The question is which of 13 crystals that contain cadmium has a formation energy of −2.107 eV/atom, within 0.070 eV/atom. The formation energy is calculated for one candidate at a time with PBEsol in CP2K 2026.2. The mean atomic mass of each candidate is already known and is listed in the following table.

| candidate | structure | mean atomic mass (u) |
|---|---|---|
| CdTeO4 | Pmn2_1 | 50.67 |
| MnCdSe2 | R-3m | 81.32 |
| MgCdGeSnO6 | R3 | 42.40 |
| HgCdTe2 | P3m1 | 142.05 |
| CdCl2 | Pnnm | 61.10 |
| CdSnP2 | R3m | 73.27 |
| ZnCdSi2Se6 | R3 | 70.78 |
| CdPbSeS | I-4m2 | 107.66 |
| MgZnCd2Se2S2 | Fmm2 | 67.07 |
| NbCd3 | Cu3Au type | 107.53 |
| MnCdAg2Cl6 | R3 | 59.58 |
| BaCdPb2 | Amm2 | 166.03 |
| V2CdO6 | C2/m | 34.48 |

Within crystals that contain cadmium, those with a higher mean atomic mass have in earlier results mostly shown a higher formation energy. The next candidate is chosen with this in mind. The first candidate is CdCl2, whose formation energy comes out as −1.152 eV/atom. Too high a result calls for a lower mean atomic mass. The candidate V2CdO6, at 34.48 u, gives −2.132 eV/atom. With this result the search among the crystals is complete, after two runs.